Search among crystals that contain lead for a wanted maximum zone-centre phonon frequency without LO shift

Which of 12 crystals that contain lead has a maximum zone-centre phonon frequency without LO shift of 142.6 cm⁻¹, within 30.0 cm⁻¹? To answer this, the maximum zone-centre phonon frequency without LO shift was calculated for one candidate at a time with PBE in VASP. Earlier calculations provide the volume per atom of each candidate, as given in the table below.

```
candidate	volume per atom (Å³)
PbSnS2 (Pmm2)	26.41
PdPb2O3 (Immm)	16.09
CdPbH4 (P4/mmm)	12.76
MgPb2SeS2 (Immm)	24.96
Pb5SeS4 (R-3m)	27.66
Pb2TeSe (P4/mmm)	32.90
GePbC2 (P-4m2)	15.54
Pb2SeS (P3m1)	34.97
ZrSnPb2O6 (Cm)	14.73
YTaPb2O6 (Pmm2)	16.46
MnPbO4 (Cmmm)	12.06
TaPb2BiO6 (Pmm2)	17.67
```

The choice of candidates was guided by earlier results for crystals that contain lead, in which those with a larger volume per atom mostly show a lower maximum zone-centre phonon frequency without LO shift. For PdPb2O3, the first candidate, the result is 550.1 cm⁻¹. As the value is above the target, PbSnS2 is chosen next for its larger volume per atom of 26.41 Å³, and it gives 129.7 cm⁻¹. This crystal is therefore the one sought, and the search ends here.